The aim is to find the biaxial strain in the (0001) plane at which GaCuO2 (P6_3/mmc) has a band gap of 0.818 eV, to within 0.010 eV. Calculations were performed with PBE using Quantum ESPRESSO. The search is restricted to the computed settings, namely -1.5, 0, +1.5 and +3 %.

The first run, at 0 %, gives 0.761 eV.
This is below the target. Since one run does not show which direction to take, a second run is made at +1.5 %, giving 0.680 eV.
On a straight line through the last two results, the target lies at approximately -1.1 %. At -1.5 %, the closest available setting, the value is 0.819 eV.
With this result the target of 0.818 eV is met within the tolerance, and the search ends.